Searching crystals that contain copper for a given formation energy

Target: a formation energy of -0.854 eV/atom, give or take 0.020 eV/atom. Candidates: 9 crystals that contain copper. Method: r2SCAN in the unnamed plane-wave code, one crystal per run.

Here is the mean nearest-neighbour distance of each candidate, known from earlier calculations:

| candidate | structure | mean nearest-neighbour distance (Å) |
|---|---|---|
| Cu2SnO3 | Imm2 | 1.973 |
| TiAl2Cu | P3m1 | 2.668 |
| CuCl | zinc blende | 2.320 |
| Ni2CuAgSn4 | P2/m | 2.586 |
| SrCuN | P6_3/mmc | 2.371 |
| CdCu2SnSe4 | I-42m | 2.471 |
| Zn2CuAu | Heusler | 2.638 |
| Ni3Cu3SeS5 | P3m1 | 2.211 |
| CdCu2SiS4 | Ama2 | 2.214 |

In earlier results for crystals that contain copper, mean nearest-neighbour distance and formation energy mostly rise together: a larger mean nearest-neighbour distance, a higher formation energy. That tells us where to look.

The first crystal calculated is CuCl. Result: -0.555 eV/atom. The result is above the target, so we move to a smaller mean nearest-neighbour distance. Cu2SnO3 has 1.973 Å and gives -0.847 eV/atom. So this is the crystal we were looking for.